The aim is to find the share of Zn replaced by Mg at which the refractive index of ZnS (zinc blende) reaches 2.02, to within 0.02. The refractive index is calculated with PBE in VASP 6.6.1. Calculations are available only at the following settings: 25, 50, 75 and 100 %.

The search begins at 50 %, which gives 2.21. This is too high, and one run does not show which way to move, so a second run is made at 25 %. It gives 2.32. A linear estimate from the last two runs puts the target at about 93 %. The closest setting available is 100 %, and it gives 2.01. As this falls within the tolerance, the search is complete.